Our goal is a crystal with a band gap of 1.92 eV, allowing 0.10 eV either way. There are 9 crystals that contain chlorine to choose from, and each calculation, done with HSE06@PBE in GPAW 26.7.0, covers one of them. The atomic positions and cell shapes were taken from a relaxation with r2SCAN+D3(BJ). Each candidate's mean atomic mass is known in advance and listed here.

| candidate | structure | mean atomic mass (u) |
|---|---|---|
| Bi4Se3SCl4 | Pm | 104 |
| TeH3CCl3 | P2_1/c | 31 |
| MgCd2Cl6 | P-31m | 51 |
| Bi2S2ICl | Pmn2_1 | 107 |
| Te3Cl2 | P2_1/c | 91 |
| MgZnCl4 | P-4m2 | 39 |
| Bi2IClO2 | Pmn2_1 | 102 |
| SnCl4 | P2/c | 52 |
| AsCl3 | P2_12_12_1 | 45 |

For crystals that contain chlorine, earlier results show the mean atomic mass and the band gap mostly moving in opposite directions, so a higher mean atomic mass suggests a smaller band gap. That guides our choice.

We start with TeH3CCl3, which gives 4.01 eV. Too high a result points to a higher mean atomic mass, and Te3Cl2, at 91 u, is calculated next, yielding 1.86 eV. So this crystal is the one we were looking for.